Which of 10 crystals that contain sulfur reaches a minimum direct gap of 0.99 eV, within 0.05 eV? We compute candidates one by one using LDA in FLEUR. The structures come from an earlier relaxation with r2SCAN+rVV10, a different method from the one used here.

Known beforehand for all candidates, the mean atomic mass is:

```
candidate	structure	mean atomic mass (u)
Sn4Se3S	Pm	92.98
WS2	R3m	82.65
Ge2SeS	Amm2	64.07
Ga2SeS	P-6m2	62.62
Pb2SeS	Amm2	131.36
Pb4Te2SeS	Pm	149.38
HgPbS2	P3m1	117.98
Pb4As2Te2S5	R-3m	107.24
Sn4Te2SeS	Pm	105.13
MgPbS2	P3m1	73.91
```

Within crystals that contain sulfur, earlier results show that a higher mean atomic mass mostly means a smaller minimum direct gap. The search relies on this rule for these crystals only.

Pb2SeS goes first, with a minimum direct gap of 0.83 eV.

Since the value is too low, we try HgPbS2, which has a lower mean atomic mass (117.98 u). Result: 0.74 eV.

The value for HgPbS2 drifts away from the target. The mean atomic mass guides the search only in part, and we proceed. We need a higher value and turn to Pb4As2Te2S5, with a lower mean atomic mass of 107.24 u. It returns 0.22 eV.

The result for Pb4As2Te2S5 moves away from the target, against the rule of thumb. So the mean atomic mass is not all that counts, and we continue. We need a higher value and turn to Ga2SeS, with a lower mean atomic mass of 62.62 u. It returns 0.97 eV.

This crystal fits 0.99 eV, so the search closes after four runs.